At which biaxial strain in the (110) plane does the Fermi velocity of Ag (fcc) reach 16.04 ×10⁵ m/s, within 0.01 ×10⁵ m/s? HSE06 calculations in the unnamed code answer this. Calculations are available only at -1.5, -0.75, 0, +0.75 and +1.5 %.

At 0 %, the first run yields 16.08 ×10⁵ m/s. The value lies above the target. With one point the direction is unknown, so a second run follows at -1.5 %, giving 16.15 ×10⁵ m/s.

A straight line through the two latest results meets the target near +0.86 %, so the next run uses +0.75 % and gives 16.07 ×10⁵ m/s. A straight line through the last two runs reaches the target at about +1.59 %. The nearest available setting, +1.5 %, gives 16.04 ×10⁵ m/s. That result meets the target of 16.04 ×10⁵ m/s within the tolerance. The search stops after four runs.